Density across crystals of two elements: searching for a target value

The question is which of 12 crystals of two elements has a density of 7.99 g/cm³, within 0.20 g/cm³. The density is calculated with LDA in VASP, one candidate at a time. The mean atomic mass of each candidate, known in advance, is listed here.

```
candidate            mean atomic mass (u)
RbBi2 (cubic Laves)                 167.8
ScAg (CsCl type)                     76.4
AlN (rock salt)                      20.5
AlH3 (R-3c)                           7.5
TiNi (P2_1/m)                        53.3
Tc3Sn (P-6m2)                       102.4
InCl (Cmc2_1)                        75.1
CaF2 (fluorite)                      26.0
CuF (NiAs type)                      41.3
Zn3Ir (P4_2/mnm)                     97.1
Ag2O (Pn-3m)                         77.2
BaS (P6_3/mmc)                       84.7
```

Looking at earlier results for crystals of two elements, the ones with a higher mean atomic mass mostly show a higher density, so the mean atomic mass serves as a guide in the choice. The first candidate is BaS, and its density comes out at 3.71 g/cm³. We are below the target, so I chose RbBi2, which has a higher mean atomic mass (167.8 u). The calculation gives 7.96 g/cm³. So this crystal is the one, found after two runs.